# Searching crystals of space group P3m1 for a crystal with a target elastic constant C12

Among 12 crystals of space group P3m1, I searched for one whose elastic constant C12 is 62.1 GPa to within 1.0 GPa. Each candidate was calculated separately with PBEsol+D3 in SIESTA 5.4.2. For each candidate, the volume per atom from earlier calculations is as follows.

```
candidate,volume per atom (Å³)
AlInBiP,28.361
MgGeN2,12.070
Cd4TeS3,25.861
Al2SbAs,25.981
Mg4TeS3,24.786
AlInSbP,27.094
CdHgSeS,25.571
AlGa2Sb3,28.709
CdZnS2,21.707
MgCd3Se2S2,25.076
Ga2TeSe,26.918
AlGa2As3,22.744
```

Earlier results for crystals of space group P3m1 show that those with a larger volume per atom mostly have a lower elastic constant C12. I use this to guide the choice.

I started with MgGeN2 and obtained 94.5 GPa. To bring the value down, I picked CdZnS2, with a larger volume per atom (21.707 Å³), and got 61.9 GPa. That matches the target of 62.1 GPa within the tolerance, so this is the crystal I was after.